One at a time, candidates from 14 crystals that contain silicon are calculated with PBE in VASP 6.6.1 until one shows a density of 3.121 g/cm³, within 0.200 g/cm³. The search can draw on the mean atomic mass of each candidate, already known and given in the table below.

```
candidate         mean atomic mass (u)
SiBi (CsCl type)                 118.5
TiSi2 (P4mm)                      34.7
SiB5 (P-3m1)                      13.7
Si13C3 (Cm)                       25.1
Ca2SiN2 (P4/mmm)                  27.3
RuSi6 (P-62m)                     38.5
PdRu5Si (F-43m)                   91.4
Si2N (P4/mmm)                     23.4
Ti7Si16 (Cm)                      34.1
Ti3PdSi (Cmmm)                    55.6
PdW2Si5 (Cmmm)                    76.8
SiBBr (P6_3mc)                    39.6
CdSiN2 (P-4m2)                    42.1
Si3C4 (C2/m)                      18.9
```

For crystals that contain silicon, previous results indicate that the density is mostly higher where the mean atomic mass is higher. The search uses this to select candidates.

SiBBr is taken first, with a result of 3.663 g/cm³.

Since the value is too high, Ti7Si16 is chosen next for its lower mean atomic mass of 34.1 u. It yields 3.837 g/cm³.

With Ti7Si16, the value moved away from the target instead of toward it. Evidently the mean atomic mass is not the only factor, and the search goes on. To bring the value down, a crystal with a lower mean atomic mass is needed. Si2N, with 23.4 u, gives 3.145 g/cm³.

It is thus the crystal that was looked for.